Which biaxial strain in the (0001) plane gives LuY3O6 (R3) a band gap of 4.10 eV, within 0.03 eV? To find out, we ran PBEsol calculations in CP2K at several settings. Before these calculations, all structures were relaxed with PBE. The available settings for this search are 0, +1.2, +2.4 and +3.6 %, so the answer has to be taken from these alone.

The first run, at 0 %, gives 4.30 eV. With the first run at the extreme setting and its value too high, there is no room to move outward. The search proceeds with +1.2 % and obtains 4.11 eV. The result is close enough to the target of 4.10 eV, and the search stops after two runs.